Goal: a Young's modulus of 279.44 GPa, within 10.00 GPa, among 10 crystals of space group P2/m that contain silicon. Method: PET-OMAD-S in UPET 0.3.1, applied to one candidate after another.

Previous calculations already give one property for each candidate. That property is the volume per atom. The table shows it.

| candidate | volume per atom (Å³) |
|---|---|
| Pt8Si3Ge | 15.554 |
| Si5Sn | 22.009 |
| Hf4Si3Ge | 17.488 |
| Si5Pb | 22.571 |
| BaCaSi4 | 22.782 |
| NbW3Si8 | 13.617 |
| TaW3Si8 | 13.615 |
| BaNaSi4 | 23.300 |
| Nb3MoSi8 | 14.144 |
| Ti2SiGe | 14.796 |

For crystals of space group P2/m that contain silicon, volume per atom and Young's modulus tend to move in opposite directions. A larger volume per atom mostly means a lower Young's modulus. This trend steers the search. The first candidate is Hf4Si3Ge. Its Young's modulus comes out as 137.46 GPa. The last result is too low. So the next candidate has a smaller volume per atom: TaW3Si8, at 13.615 Å³. It gives 373.90 GPa. Linear estimate from the last two results: volume per atom about 15.162 Å³. Closest remaining candidate Ti2SiGe (14.796 Å³) gives 108.57 GPa. Drawing a straight line through the last two results gives about 14.035 Å³ for the volume per atom. Of those left, Nb3MoSi8 (14.144 Å³) is nearest: 277.96 GPa. This is the crystal we wanted. No further candidates are needed.